**Crystals that contain nickel: a search by volume per atom**

The candidates are 13 crystals that contain nickel. The goal is a volume per atom of 14.359 Å³, within 0.400 Å³. We calculate the volume per atom of one candidate after another, with PET-OMat-S in UPET.

The candidates and their known mean atomic mass are listed here.

```
candidate         structure  mean atomic mass (u)
LuNiBi         half-Heusler                 147.5
In4Ni5Sn                 Cm                  87.1
Co3Ni3Cu2              Pmm2                  60.0
Al3Ni12Hg            P4/mmm                  61.6
Ni3Pd3Si2Ge             P-6                  69.3
Ni5Ag2                 C2/m                  72.7
TbNiSb         half-Heusler                 113.1
TiCoNiSi6              P3m1                  37.1
FeNiPdPt               P2/m                 104.0
Ni2PtSi2Ge             Pmm2                  73.5
MnNi                   R-3m                  56.8
Hf2CoNi2PtSi4            Cm                  84.1
MnFe2Ni4Pd             Pmmm                  63.5
```

Among crystals that contain nickel, earlier results link mean atomic mass and volume per atom. A higher mean atomic mass mostly means a larger volume per atom. We pick candidates on that basis. MnNi is calculated first. Its volume per atom is 10.746 Å³. This is too low, so we need a higher mean atomic mass. In4Ni5Sn has 87.1 u. Its result is 16.989 Å³. Linear estimate for the mean atomic mass: about 74.3 u. Nearest remaining candidate: Ni2PtSi2Ge, with 73.5 u. Result: 13.350 Å³. The value is too low. A higher mean atomic mass should help, so we try Hf2CoNi2PtSi4 (84.1 u). It gives 14.106 Å³. This crystal matches the target. The search ends.